# Finding the pressure that gives Al3SbAsP (P3m1) a set maximum zone-centre phonon frequency without LO shift

Using PET-MAD-S 1.6 in UPET 0.3.1, we searched for the pressure giving a maximum zone-centre phonon frequency without LO shift of 427.97 cm⁻¹ for Al3SbAsP (P3m1), to within 2.00 cm⁻¹. The search was limited to the settings for which runs were possible, namely 0, 2, 4, 6 and 8 GPa.

Starting at 6 GPa, we obtained 454.33 cm⁻¹.

Too high, with no direction known from one run: the next run was at 2 GPa and gave 429.26 cm⁻¹.

This was within the tolerance, and the search ended after two runs.